# YbMnReSb2 (P3m1): setting the maximum atomic spin moment by strain along [0001] under uniaxial stress

The task is to find the strain along [0001] under uniaxial stress at which the maximum atomic spin moment of YbMnReSb2 (P3m1) reaches 2.549 μB, within 0.010 μB. We answer this with PBE calculations in VASP 6.6.1. Calculations are limited to this set: -1.5, -0.75, 0, +0.75 and +1.5 %.

Our starting point is 0 %, with a result of 2.592 μB.
Too high so far. To see which way the value moves, we try +0.75 % and get 2.547 μB.
That falls within the tolerance, so the search is finished.